### Searching over the biaxial strain in the (0001) plane to reach a target in-plane stress for MgGeN2 (R3m)

Our goal was an in-plane stress of -3.778 GPa, within 0.700 GPa, for MgGeN2 (R3m). The question was which biaxial strain in the (0001) plane gave this, and we found out by calculation with LDA in CP2K. We restricted ourselves to -2, -1, +1 and +2 %, because no calculations could be carried out at any other setting.

As a starting point we chose +1 %. The result was 3.352 GPa. We were too high at this stage. Since more stretching needs more tensile stress, we moved to -1 %, on the side that should correct this. That run gave -3.590 GPa. That was close enough, and the search ended here.